The task: find which of 10 crystals that contain phosphorus reaches a Young's modulus of 114.68 GPa, within 2.00 GPa, calculating one candidate at a time with LAK in VASP. The formation energy of the candidates, taken from earlier calculations, is listed below.

| candidate | structure | formation energy (eV/atom) |
|---|---|---|
| AlP | wurtzite | -0.753 |
| Al4AsP3 | P-43m | -0.711 |
| Al4As3P | P-43m | -0.624 |
| InP | wurtzite | -0.468 |
| InP | zinc blende | -0.472 |
| Al2InAsP2 | P3m1 | -0.567 |
| Al4As3P | Pmm2 | -0.625 |
| GaP | zinc blende | -0.582 |
| Al3As2P | I-4m2 | -0.636 |
| AlP | zinc blende | -0.762 |

Earlier results for crystals that contain phosphorus show that those with a higher formation energy mostly have lower values of Young's modulus. This guides the choice.

The first candidate is AlP (zinc blende), with a Young's modulus of 140.50 GPa. The value is too high, so Al4As3P (Pmm2) is tried next for its higher formation energy of -0.625 eV/atom. It gives 123.56 GPa. The last two results, joined by a straight line, suggest a formation energy of about -0.553 eV/atom. Among the rest, Al2InAsP2 (-0.567 eV/atom) is nearest. It gives 114.12 GPa. Being close enough to 114.68 GPa, this crystal ends the search.